### Selecting from crystals of space group R-3m that contain oxygen by lattice parameter c

Calculations with PBE+D3 in CP2K 2026.2 are run on 11 crystals of space group R-3m that contain oxygen in turn. The aim is a lattice parameter c of 17.05 Å. The tolerance is 0.20 Å. The table below gives the known mean atomic mass of each candidate.

```
candidate   mean atomic mass (u)
Ba2HgB2O6                     54
Ca2O                          32
MgZnO2                        30
Cs2O                          94
LiAlO2                        16
LaAgO2                        70
Ba2In2HgO6                    73
Ba2Ga2HgO6                    65
AlAgO2                        42
AlAuO2                        64
Ba2Al2HgO6                    57
```

For crystals of space group R-3m that contain oxygen, earlier results show a trend. Where the mean atomic mass is higher, the lattice parameter c is mostly larger. The choice of candidates follows this trend.

The search starts with LaAgO2. The result is 18.74 Å.

The target is lower than this result. The next choice is AlAgO2, whose mean atomic mass is lower, at 42 u. It gives 18.53 Å.

The value exceeds the target. A crystal with a lower mean atomic mass is chosen next: MgZnO2, at 30 u. It gives 14.77 Å.

A straight line through the last two results puts the target at a mean atomic mass of about 37 u. Among the remaining candidates, Ca2O comes nearest, at 32 u. It gives 17.82 Å.

The search ends without a match. The results so far and the search rule place the wanted mean atomic mass between 30 u and 32 u. None of the untried candidates has a value in that range. The closest result was for Ca2O, with 17.82 Å.